Using SCAN in VASP 6.6.1, we look for a crystal with an effective electron mass of 0.964 mₑ, within 0.030 mₑ, among 9 crystals that contain aluminium. The candidates are calculated one by one. The crystal structures had been relaxed with HSE06 before these calculations.

From earlier calculations we already know the band gap of every candidate. Here they are:

| candidate | structure | band gap (eV) |
|---|---|---|
| AlGaAg2S4 | I-4 | 2.0 |
| AlGaAg2S4 | P222_1 | 1.9 |
| Y2ScAlO6 | C2/m | 4.8 |
| ScAlIn2O6 | C2/m | 2.2 |
| La2ScAlO6 | C2/m | 4.5 |
| BaHfAl2O6 | R32 | 3.6 |
| BaTiAl2O6 | R32 | 2.0 |
| ScAlGa2O6 | C2/m | 2.4 |
| Lu2ScAlO6 | C2/m | 4.4 |

Among crystals that contain aluminium, earlier results show the effective electron mass mostly rising with the band gap: a larger band gap usually means a larger effective electron mass. This guides the search.

Our first run is for AlGaAg2S4 (I-4), which gives 0.211 mₑ. We need a higher result, which points to a larger band gap. Y2ScAlO6, with 4.8 eV, gives 0.964 mₑ. That is close enough to the target of 0.964 mₑ, so the search ends with this crystal after two runs.